I want to find the strain along [100] under uniaxial stress at which CuAg5Sn2 (Pmm2) has a transverse strain of -0.5 %, within 0.1 %. For this I use PBEsol in VASP. My calculations are limited to the following settings: -1.5, -0.75, +0.75 and +1.5 %.

I begin at -1.5 %, which gives 0.6 %.

The value so far is too high. Since a crystal that is stretched in one direction usually shrinks across it, I move to +0.75 %, which gives -0.2 %.

A linear estimate based on the last two runs points to about +1.59 %. At +1.5 %, the nearest available setting, the result is -0.5 %.

This is close enough to the target of -0.5 %, and the search ends after three runs.